# Screening films that contain selenium by electron affinity

Calculations with the unnamed plane-wave code, using r2SCAN, are performed candidate by candidate in order to find which of 12 films that contain selenium has an electron affinity of 3.858 eV, within 0.060 eV.

Previous calculations provide the band gap for all of the candidates. These values are given below.

```
candidate          crystal structure                     film  band gap (eV)
Mg2ZnSe2S(100)                Cmc2_1                   18.5 Å            3.2
Mg4Se3S(11-20)                 P-6m2                    4.5 Å            3.2
ZnCdSeS(11-20)                   R3m                   10.0 Å            2.0
InAgSe2(110)                   I-42d                   10.7 Å            1.3
ZnSe(11-20)                      R3m                    4.0 Å            3.1
HfCu2Se3(110)                   C2/m                    7.5 Å            1.3
SrAlGaSe4(101)                P4/nbm                    4.8 Å            2.8
Pb7SeS6(110)                    C2/m                    8.3 Å            1.4
MgZn4SeS4(11-20)                 R3m                    7.7 Å            3.0
Cd3SeS2(11-20)                 P-3m1                    7.7 Å            0.6
Th5Si5Se4O16(110)                  –  13 Å, Se at the surface            2.0
ZnCdSe2(11-20)                  P3m1                    8.2 Å            2.2
```

In earlier results for films that contain selenium, the band gaps and electron affinities have mostly moved in opposite directions, a larger band gap usually meaning a smaller electron affinity. The selection follows this pattern. Starting with InAgSe2(110), one obtains an electron affinity of 4.561 eV. This is too high, so a crystal with a larger band gap is taken next: ZnCdSe2(11-20), whose band gap is 2.2 eV. It gives 3.885 eV. This is the crystal that was looked for, and no further candidates need be examined.